Using PBEsol in VASP 6.6.1, we calculate the lattice parameter a of 8 crystals of space group C222 that contain copper one by one until a value of 4.7645 Å, within 0.0600 Å, is found. For every candidate we already know the mean atomic mass, as given in the following table.

```
candidate     mean atomic mass (u)
Mg3CuAg4                     70.99
Al8NiCuIr2                   60.21
Ti3Al4Co3Cu2                 46.28
Al4Cu2W3                     87.39
CoCuSn8                     107.22
Al8CoCu3                     38.79
Be2CuH6                       9.74
CuPdSn8                     111.96
```

We know from earlier results that, within crystals of space group C222 that contain copper, a higher mean atomic mass usually comes with a larger lattice parameter a, and we let this guide the choice.

1. We begin with Ti3Al4Co3Cu2, whose lattice parameter a comes out at 5.0136 Å.
2. Too high. Following the rule of thumb, we move to a lower mean atomic mass and calculate Al8CoCu3 (38.79 u), which gives 4.7598 Å.

This crystal therefore meets the target of 4.7645 Å within the tolerance, and the search ends after two runs.